Calculations at the PBE level in VASP 6.6.1 are used here to find, one by one, which of 11 crystals that contain zinc has a bulk modulus of 67 GPa, within 4 GPa.

Listed here is volume per atom for the candidates, as found in earlier calculations.

\begin{tabular}{lr}
\hline
candidate & volume per atom (Å³) \\
\hline
MgZn2Cd2S5 (R3m) & 23.086 \\
CdZnS2 (I-42d) & 22.928 \\
MgZnAl4O8 (F-43m) & 9.744 \\
Nb3ZnNi (I4mm) & 15.976 \\
ZnCd2Se3 (P3m1) & 27.691 \\
Zn4CdS5 (I-4m2) & 21.269 \\
MgZn2Se3 (P3m1) & 24.731 \\
ZnSnAsP (Pmm2) & 24.709 \\
ZnCd3HgTe5 (R3m) & 34.996 \\
Zn2BeSeS2 (P3m1) & 19.348 \\
ZnCdSe2 (Pmc2\_1) & 26.571 \\
\hline
\end{tabular}

For crystals that contain zinc, earlier results indicate that bulk modulus mostly falls where volume per atom is larger. The search uses this to pick candidates. Starting with MgZnAl4O8, the calculation gives 185 GPa. Since the result is above the target, MgZn2Se3 is chosen next for its larger volume per atom of 24.731 Å³. Its result is 52 GPa. Next, MgZn2Cd2S5 is chosen, since its volume per atom of 23.086 Å³ lies nearest to the 23.041 Å³ given by a straight line through the last two results. It gives 59 GPa. From the last two results, a straight line points to a volume per atom of about 21.206 Å³. Closest to that is Zn4CdS5, with 21.269 Å³, which gives 66 GPa. The search is complete after four runs, since this crystal meets the target.